Using PBEsol in Quantum ESPRESSO, runs on Si3N4 (I-43d) are made at several values of share of N replaced by O until the maximum gap near the Fermi level comes to 3.820 eV, within 0.040 eV. It should be recorded that runs were possible at 0, 3.12, 6.25 and 12.5 % and at no other settings.

The initial run at 6.25 % returned 3.675 eV.

The value falls short of the target, and one run alone does not indicate the direction. A second run at 0 % gave 3.976 eV.

The last two results, joined by a straight line, indicate roughly 3.2 %. At 3.12 %, the closest setting, the result was 3.828 eV.

The result agrees with the target of 3.820 eV within the tolerance, so no further runs are needed. The search took three runs.